An effective electron mass of 0.444 mₑ, to within 0.010 mₑ, is the aim of a search among 13 crystals of space group C2/m. Candidates are calculated one at a time with r2SCAN in the unnamed code. The table below lists the band gap of the candidates as known from earlier calculations.

```
candidate,band gap (eV)
MgSb2O6,2.10
Zr2PtSnS8,0.80
Mg4Zn3O7,2.96
Al2O3,5.55
Bi4PIO4,0.75
Si3SnO8,4.32
Cd2Sb2O7,1.54
Ca2HfSnO6,4.84
Cd4PbSe5,0.51
LaScO3,3.72
Sr2Sb2S3O2,1.34
MgP2O6,5.88
MgAs2O6,3.27
```

It is known from earlier results for crystals of space group C2/m that the effective electron mass is mostly larger when the band gap is larger. The search is directed accordingly.

The first candidate is LaScO3, for which an effective electron mass of 1.473 mₑ is obtained.

Too high a value is obtained, so the search moves to a smaller band gap. For Cd4PbSe5, with 0.51 eV, the result is 0.252 mₑ.

A band gap of about 1.01 eV is estimated for the target by a straight line through the last two points. Zr2PtSnS8, with 0.80 eV, comes nearest and yields 0.438 mₑ.

This crystal is therefore the one sought, and the search is ended.